A value of the biaxial strain in its plane is sought for which Al5InTe3Se3 (single layer) has a film height of 5.221 Å, within 0.008 Å. The film height is calculated with LDA using CP2K. Only the settings 0, +1, +2 and +4 % can be used for runs.

The search is begun at +2 %, where 5.136 Å is found. Too low a value is obtained, and with one run alone the direction cannot be judged. A second run at +4 % gives 5.055 Å.

A linear estimate from the last two results places the target near -0.1 %. The closest setting available is 0 %, which yields 5.224 Å. The tolerance is met, and no further runs are needed. In all, three runs were made.